Finding the biaxial strain in the (001) plane at which CuAuPd4Sn2 (Pmmm) reaches a target density of states near the Fermi level

Here the biaxial strain in the (001) plane is varied until the density of states near the Fermi level of CuAuPd4Sn2 (Pmmm) comes to 0.53 states/eV per atom, allowing 0.01 states/eV per atom either way. Each run is an LDA calculation in VASP 6.6.1. All structures used here come from an earlier relaxation with r2SCAN. Of all the settings one might want, only -4.5, -3, -1.5 and 0 % can actually be computed.

At −4.5 % the result is 0.50 states/eV per atom. At an end of the range, the first value was too low. There is nothing further out to try, so the search steps inward to −1.5 %, where the value is 0.57 states/eV per atom. From a straight line through the two most recent results, the target should be at about −3.2 %. The run at −3 %, as close as possible to that, gives 0.53 states/eV per atom. That counts as a match for the target, and the search is finished after three runs.